**Selection by elastic constant C13 among crystals that contain cadmium**

The aim is to find which of 11 crystals that contain cadmium has an elastic constant C13 of 48 GPa, within 1 GPa. The elastic constant C13 is calculated for one candidate at a time with PBEsol in GPAW 26.7.0. The candidates and their volumes per atom, taken from earlier calculations, are as follows.

```
candidate   structure  volume per atom (Å³)
Ti4AlCdC2       P-6m2                  14.1
MgCd2AsP         P3m1                  20.8
AlCd2AgS4       I-42m                  22.6
Cd2TeS          P-4m2                  29.0
Ga2CdSiAs4      I-42m                  23.4
HgCdTe2        P4/mmm                  26.9
GaInCdTe4         I-4                  32.4
BeCdSeS           R3m                  20.6
CdHg2Te2Se       P3m1                  32.5
CdSnPbTe3        P3m1                  30.2
Cd2TeSe         P-4m2                  30.8
```

Among crystals that contain cadmium, earlier calculations indicate that those with a larger volume per atom generally have a lower elastic constant C13, and the selection was made on this basis.

1. The first calculation, for MgCd2AsP, yields an elastic constant C13 of 35 GPa.
2. The value falls short of the target. The next candidate therefore has a smaller volume per atom: Ti4AlCdC2, at 14.1 Å³, which gives 59 GPa.
3. The value exceeds the target. The next candidate therefore has a larger volume per atom: BeCdSeS, at 20.6 Å³, which gives 45 GPa.

The search ended without a result. On the evidence of the computed values and the rule that guided the selection, the sought crystal would have a volume per atom between 14.1 Å³ and 20.6 Å³, but none of the remaining untried candidates falls within that range. The closest value obtained was that of BeCdSeS, at 45 GPa.